Question: what biaxial strain in the (001) plane gives SiSn (Pmma) a volume per atom of 26.91 Å³, within 0.06 Å³? The runs below use r2SCAN as implemented in GPAW. The settings I can compute are limited to 0, +1.2, +2.4 and +3.6 %.

My first run is at +2.4 %. It gives 27.68 Å³.
So far the result is too high. Because stretching a crystal usually gives it more volume, the next run used +1.2 %. It gives 27.31 Å³.
Fitting a straight line to the last two runs, I expect the target near -0.1 %. The run at 0 %, the nearest option, gives 26.93 Å³.
This meets the target within the tolerance, which ends the search after three runs.